# Identifying, among crystals of space group Cm, a crystal with a specified effective hole mass

To find a crystal with an effective hole mass of 1.84 mₑ, within 0.10 mₑ, among 11 crystals of space group Cm, the candidates are calculated successively with r2SCAN in the unnamed code. The crystal structures had been relaxed beforehand with PBEsol.

The table below lists the band gap of each candidate, taken from earlier calculations.

```
candidate      band gap (eV)
B2PN                   2.153
AlGa4SbAs4             0.833
Cs4ZrHfIBr11           2.823
Al5In2Sb4AsP2          0.937
GdAl2GaO6              3.590
ScAl3Ga2N6             3.615
Si5SnC6                1.204
Al3Ga2InAs5P           1.522
Ag2As2Se3S3            0.483
ZnCd2HgSe4             0.342
LaScTa2O8              3.923
```

Earlier results for crystals of space group Cm show that those with a larger band gap mostly have a larger effective hole mass, and this guides the choice of candidates. The first candidate is Cs4ZrHfIBr11, for which the effective hole mass comes out as 1.10 mₑ. To raise the result, the search moves to a larger band gap, selecting GdAl2GaO6 (3.590 eV). The value obtained is 1.90 mₑ. Accordingly, this is the crystal that was looked for, and no further candidates need be examined.